Target: an effective hole mass of 0.96 mₑ, within 0.01 mₑ, for one of 10 crystals of space group R3m. Calculations are done one at a time with LDA in SIESTA. Earlier calculations give the band gap of each candidate:

<table>
<tr><th>candidate</th><th>band gap (eV)</th></tr>
<tr><td>GaAlAs2</td><td>0.88</td></tr>
<tr><td>GaSe</td><td>0.71</td></tr>
<tr><td>Zn5Se2S3</td><td>1.59</td></tr>
<tr><td>ZnSe</td><td>1.38</td></tr>
<tr><td>ZnTe</td><td>1.30</td></tr>
<tr><td>B2CS</td><td>0.83</td></tr>
<tr><td>Zn5Te2SeS2</td><td>0.35</td></tr>
<tr><td>Hf2BrN2Cl</td><td>1.83</td></tr>
<tr><td>Bi3SbTe3S3</td><td>0.45</td></tr>
<tr><td>Al3In2As3P2</td><td>0.88</td></tr>
</table>

Guide for the choice: in earlier results for crystals of space group R3m, band gap and effective hole mass mostly rise together.

Beginning with ZnSe gives 0.24 mₑ.

The result is below target. Next comes Hf2BrN2Cl, whose band gap is larger at 1.83 eV, and it gives 0.96 mₑ.

This crystal fits the target, and the search ends after two runs.